The question addressed is at which biaxial strain in the (001) plane the density of AlGa2BN4 (P-42m) comes to 4.98 g/cm³, within 0.01 g/cm³. It is answered with PBEsol calculations in Quantum ESPRESSO. Runs are restricted to 0, +0.75, +1.5 and +2.25 %.

The first run, at +0.75 %, gives 5.01 g/cm³. The value obtained so far is too high. Since stretching a crystal usually lowers its density, +2.25 % was run next, and 4.95 g/cm³ was obtained.

A linear estimate from the last two runs places the target at about +1.50 %. The run is made at +1.5 %, the nearest available setting, and gives 4.98 g/cm³. This lies within the tolerance of the target, and the search is stopped here.